### Searching over the pressure for a wanted lattice parameter c of TiVSi2 (Cmmm)

We look for the pressure at which TiVSi2 (Cmmm) has a lattice parameter c of 7.42 Å. A result within 0.01 Å of this counts as a match. All runs use PBE in Quantum ESPRESSO. It helps to know from the start that runs are possible only at 0, 4, 8 and 12 GPa and at no setting in between.

The first run, at 0 GPa, gives 7.46 Å. Let us use what we know from physics. The current value is too high, and pressure usually shortens the lattice parameters. That points us toward 8 GPa, and the calculation gives 7.39 Å. The last two runs define a straight line, and that line reaches the target near 4.6 GPa. The closest setting on offer is 4 GPa. It gives 7.42 Å. This is within the tolerance, so we stop. In total the search needed three runs.